**Crystals that contain nitrogen: search by transverse speed of sound**

This page follows a search among 9 crystals that contain nitrogen for a transverse speed of sound of 3.073 km/s, within 0.070 km/s. Each candidate gets its own MACE-MPA-0 calculation in MACE.

For each candidate we already know the mean atomic mass, as listed below.

| candidate | structure | mean atomic mass (u) |
|---|---|---|
| Al5GaAs3N3 | P3m1 | 39 |
| HfCrCN | P3m1 | 64 |
| AlIn3As3N | P3m1 | 76 |
| HfRuN | P3m1 | 98 |
| TiNb2N3 | P-3m1 | 46 |
| HfMoCN | P-6 | 75 |
| RuMo2N3 | Cmc2_1 | 56 |
| In6As3P2N | P3m1 | 82 |
| AlBAsN | Pmc2_1 | 32 |

We choose candidates using a trend from earlier results for crystals that contain nitrogen: where the mean atomic mass is higher, the transverse speed of sound is mostly lower.

For HfRuN, the first candidate, we get 1.974 km/s. Since the value is too low, we try HfCrCN, which has a lower mean atomic mass (64 u). It gives 3.024 km/s. The search therefore ends with this crystal as the one we are looking for.